This search looks among 10 crystals of the CsCl type for a transverse speed of sound of 2.4 km/s, within 0.1 km/s, calculating one candidate at a time with optB88-vdW in CP2K 2026.2.

Below, the known mean atomic mass is given for each candidate.

```
candidate  mean atomic mass (u)
AlRu                       64.0
TaNb                      136.9
ZrZn                       78.3
RuSi                       64.6
ScAg                       76.4
HfRu                      139.8
LaAg                      123.4
InNi                       86.8
ScPt                      120.0
YAg                        98.4
```

Earlier results for crystals of the CsCl type show that those with a higher mean atomic mass mostly have a lower transverse speed of sound, and this guides the choice.

InNi is the first candidate. Its transverse speed of sound is 2.0 km/s.

Too low. Next comes RuSi, whose mean atomic mass is lower at 64.6 u, and it gives 3.3 km/s.

Using a straight line through the last two results, the target mean atomic mass is about 80.0 u. Among the remaining candidates ZrZn is closest, at 78.3 u, and yields 2.4 km/s.

Here the result falls within the tolerance, identifying this crystal as the one looked for.